The aim is to find the share of Zr replaced by Sn at which the density of ZrC (zinc blende) reaches 6.9 g/cm³ within 0.1 g/cm³. Each run uses PBEsol in Quantum ESPRESSO. Only the settings 0, 25, 50, 75 and 100 % are available for calculation.

A first calculation at 0 % gives 5.3 g/cm³. A value that is too low at the end of the range leaves only one direction open. This was the case for the first run. The next run used 25 %. The calculation gave 5.7 g/cm³. A linear estimate from the last two runs places the target near 100 %. The run at 100 %, the nearest available setting, gives 6.8 g/cm³. This result matches the target of 6.9 g/cm³ within the tolerance. The search ends here, after three runs.